Search among crystals that contain scandium for a specified value of the density

A density of 5.2 g/cm³, within 0.1 g/cm³, is sought among 16 crystals that contain scandium. For this purpose, the candidates are calculated individually with VASP 6.6.1 at the r2SCAN level.

The following table gives the known mean atomic mass of each candidate.

| candidate | mean atomic mass (u) |
|---|---|
| LaSc4InN6 (C2/m) | 43 |
| ScVO4 (I4_1/amd) | 27 |
| Sc2Al2Sn (P4/mbm) | 53 |
| ScAlIn2O6 (P-6m2) | 40 |
| LuScSiGeO7 (P1) | 39 |
| Sc2GaInN4 (Cmmm) | 41 |
| Sc2GaIn2N5 (R3m) | 46 |
| La3Lu4ScS12 (Pm) | 77 |
| Sc4ZrHfO10 (Amm2) | 38 |
| ScTa2InO8 (P2) | 54 |
| Sc2TiGeO7 (Cm) | 29 |
| Sc2Ge2O7 (C2/m) | 32 |
| Y3Sc4N7 (R-3m) | 39 |
| Y6ScAlN8 (P2/m) | 45 |
| Ba4Y2ScInSe10 (Cm) | 93 |
| ScAl2 (P6/mmm) | 33 |

The choice of the next candidate was guided by earlier results for crystals that contain scandium, according to which the density mostly rises with the mean atomic mass.

1. Starting with Sc2GaIn2N5, a value of 6.6 g/cm³ is obtained.
2. As the value exceeds the target, a candidate with a lower mean atomic mass is chosen, namely ScVO4 (27 u), which yields 3.7 g/cm³.
3. From a linear estimate, a mean atomic mass of about 37 u is expected to give the target. The calculation is therefore performed for Sc4ZrHfO10 (38 u), the closest remaining candidate, giving 4.7 g/cm³.
4. As the value falls short of the target, a candidate with a higher mean atomic mass is chosen, namely LaSc4InN6 (43 u), which yields 5.5 g/cm³.
5. A straight line through the last two results places the target at a mean atomic mass of about 41 u. Of the remaining candidates, Sc2GaInN4 (41 u) comes closest and gives 6.1 g/cm³.
6. The result for Sc2GaInN4 departs from the target despite the rule of thumb. Since the mean atomic mass is evidently not all that matters, the search is continued with the remaining candidates. With the result above the target, LuScSiGeO7 is selected next for its lower mean atomic mass of 39 u. This yields 5.2 g/cm³.

The search ends with LuScSiGeO7, for which 5.2 g/cm³ is obtained, meeting the target of 5.2 g/cm³.